# Tuning the mean nearest-neighbour distance of GaAlN2 (P-4m2) by biaxial strain in the (001) plane

We searched for the biaxial strain in the (001) plane that brought the mean nearest-neighbour distance of GaAlN2 (P-4m2) to 1.9131 Å, to within 0.0010 Å, using LDA calculations in GPAW 26.7.0. Only a fixed set of settings was available for the simulations: -2, -1, 0, +1 and +2 %.

The initial run was made at -1 % and gave 1.8971 Å. The value so far was too low. Since stretching a crystal usually moves its atoms apart, the next run used 0 %, which gave 1.9026 Å.

The last two runs, joined by a straight line, pointed to roughly +1.9 %. At +2 %, the closest setting on offer, the result was 1.9133 Å. This matched 1.9131 Å closely enough, and the search was complete.